The goal was to identify which of 15 crystals that contain indium has an elastic constant C11 of 96 GPa to within 10 GPa. For this purpose, the elastic constant C11 was calculated with SevenNet-0 in SevenNet 0.13.0, one candidate after another. The candidates and their formation energy, taken from earlier calculations, are summarised in the following table.

```
candidate      structure  formation energy (eV/atom)
Sc2AlInN4         P4/mmm                      −1.105
AlIn2As3            P3m1                      −0.303
Sc6InN7             R-3m                      −1.640
Ga4InN5              R3m                      −0.348
GaIn6Sb7             R3m                      −0.114
In6AsP5            P-4m2                      −0.216
La6ZnInC2         P4/mmm                      −0.275
AlGa3In2N6          P3m1                      −0.405
ScInO3              P3m1                      −2.468
NaInS             P4/mmm                      −0.506
Sc3Al2InN6          P3m1                      −1.241
Mg6InSn           P4/mmm                      −0.094
ScInN2            P4/mmm                      −0.847
In2BAs2P           I-4m2                       0.033
KInRh       half-Heusler                       0.254
```

For crystals that contain indium, a higher formation energy has mostly been found alongside a lower elastic constant C11 in earlier results, which informed the order in which candidates were examined.

We began with GaIn6Sb7, for which the calculation yields 55 GPa.

The value falls short of the target, and we therefore selected AlGa3In2N6, whose formation energy of −0.405 eV/atom is lower. Its calculation gives 262 GPa.

Going by a linear estimate through the last two results, the target lies at a formation energy near −0.172 eV/atom. Among the remaining crystals, In6AsP5 is closest with −0.216 eV/atom, and it gives 98 GPa.

Its value matches the target of 96 GPa within the tolerance, so this is the crystal that was sought.